Which of the crystals that contain tin has the maximum zone-centre phonon frequency without LO shift we need

To find which of 14 crystals that contain tin has a maximum zone-centre phonon frequency without LO shift within 10.0 cm⁻¹ of 254.4 cm⁻¹, I calculated the candidates in turn with PET-OMat-S, using UPET 0.3.1.

The table below lists the mean nearest-neighbour distance of each candidate, which I took from earlier calculations.

| candidate | mean nearest-neighbour distance (Å) |
|---|---|
| Y2ZnSnS6 (P-6m2) | 2.504 |
| MnAuSn (half-Heusler) | 2.757 |
| Si5Sn2 (R3m) | 2.438 |
| Fe5SnB2 (I4/mcm) | 2.125 |
| Ge2Sn3C (I-4m2) | 2.488 |
| ZrPt2SnS8 (C2/m) | 2.446 |
| Sn6BiAs3 (R-3m) | 2.962 |
| In3Pd3Sn2 (R3m) | 2.815 |
| ZnPt6Sn (P4/mmm) | 2.793 |
| Nb6InSn (Pm-3) | 2.732 |
| CoCuAgSn (F-43m) | 2.719 |
| CoNi2Sn (Heusler) | 2.573 |
| Y2MgSnS6 (P-6m2) | 2.535 |
| Sc2Ni2SnSe (R3m) | 2.565 |

From what we already know about crystals that contain tin, a lower maximum zone-centre phonon frequency without LO shift usually comes with a larger mean nearest-neighbour distance. That guided the next pick.

The first candidate was ZnPt6Sn. Its maximum zone-centre phonon frequency without LO shift is 179.2 cm⁻¹. As the last result was too low, the search moved to a smaller mean nearest-neighbour distance and took CoCuAgSn (2.719 Å), giving 174.3 cm⁻¹. With CoCuAgSn I ended up further from the target, which the rule of thumb didn't predict. Other factors besides mean nearest-neighbour distance must matter. I kept going. As the last result was too low, the search moved to a smaller mean nearest-neighbour distance and took CoNi2Sn (2.573 Å), giving 215.0 cm⁻¹. A straight line through the last two results puts the target at a mean nearest-neighbour distance of about 2.432 Å. Of the crystals left, Si5Sn2 comes nearest (2.438 Å), and it gave 468.3 cm⁻¹. Joining the last two results with a straight line, I expected the target at a mean nearest-neighbour distance of roughly 2.552 Å. So I took Sc2Ni2SnSe (2.565 Å) and got 249.2 cm⁻¹. That makes this the crystal I was after, matching 254.4 cm⁻¹ closely enough.